Using UPET with PET-MAD-S 1.6, runs at several settings were made to find the share of N replaced by C at which the mean nearest-neighbour distance of Zr3HfN4 (I4/mmm) is 2.2870 Å, within 0.0030 Å. Only the settings 0, 37.5, 50, 75 and 100 % were available for the runs.

At 100 %, the first calculation gives 2.3458 Å. Run one used an end setting and came out too high. That leaves settings on one side only. Next is 75 %, which gives 2.3233 Å. According to a straight line through the last two points, the target lies at about 35 %. The nearest setting that can be used is 37.5 %, which gives 2.2889 Å. This is close enough to the target of 2.2870 Å, so the search ended after three runs.